## Finding the biaxial strain in the (110) plane that gives GeO2 (rutile) a chosen minimum direct gap

Using revPBE in FLEUR, we look for the biaxial strain in the (110) plane at which GeO2 (rutile) has a minimum direct gap of 1.172 eV, give or take 0.040 eV. All structures were first relaxed with PBE and then used as they were. Calculations are available only at the following settings: 0, +0.75, +1.5 and +2.25 %.

The search begins with a run at +0.75 %, which gives 1.097 eV. The value is too low. With only one run we cannot tell the direction, so we try +1.5 % next and get 0.917 eV. The direction was wrong, so we go to the other side, to 0 %, and obtain 1.280 eV. The target of 1.172 eV lies between the results for 0 % and +0.75 %, which are neighbouring settings, but neither result is within the tolerance. The closer of the two is +0.75 %, with 1.097 eV. A straight line between the two results reaches the target at about +0.44 %.